The aim is to find the share of As replaced by Bi at which the gap between filled and empty levels of AlAs (zinc blende) equals 2.0 eV to within 0.1 eV. Calculations were performed with revPBE0 in VASP 6.6.1. Calculations are available only at 0, 3.7, 6.25 and 12.5 %.

Starting at 0 %, the calculation gives 3.0 eV. A value that is too high at the very end of the range leaves only the settings on one side to be tried, and the search accordingly moved to 3.7 %, where the result was 2.8 eV. The target has not yet been reached in this direction. A run further on, at 6.25 %, gives 2.5 eV. From a straight line through the previous two runs, the target is expected at about 10.5 %. The next run was therefore made at 12.5 % and gives 2.1 eV. With this result inside the tolerance, the search is complete. It required four runs.